The question addressed was at what uniaxial strain along z the energy above the undeformed crystal of Ag (fcc) would be 1.6 meV/atom, with a tolerance of 0.3 meV/atom. It was answered by a series of r2SCAN calculations in the unnamed code. The calculations were restricted to -3, -2.5, -2, -1.5, -1 and -0.5 %, and no other settings were available.

Starting at -2 %, the calculation gave a value of 2.8 meV/atom. The current value was too high, and because the energy rises as the crystal is deformed further, the search turned to the side this implied. At -1.5 % the result was 1.6 meV/atom. This met the target of 1.6 meV/atom within the tolerance, and no further runs were made.